## Determination of the biaxial strain in the (0001) plane at which FeRuBi2O6 (R3) attains a target density

The question addressed was at which biaxial strain in the (0001) plane the density of FeRuBi2O6 (R3) attains 8.403 g/cm³, within 0.010 g/cm³. It was answered by MACE-MPA-0 calculations performed with MACE 0.3.16. For this search, computations are limited to the settings -1.6, -0.8, 0, +0.8 and +1.6 %.

The starting point was 0 %, for which 8.572 g/cm³ was found. So far the result is too high. It is known that stretching a crystal usually lowers its density. Accordingly, +0.8 % is chosen as the next setting, and 8.464 g/cm³ is obtained.

A straight line through the last two runs reaches the target at about +1.25 %. The nearest available setting, +1.6 %, was used next and gave 8.402 g/cm³. This lies within the tolerance, and the search is ended.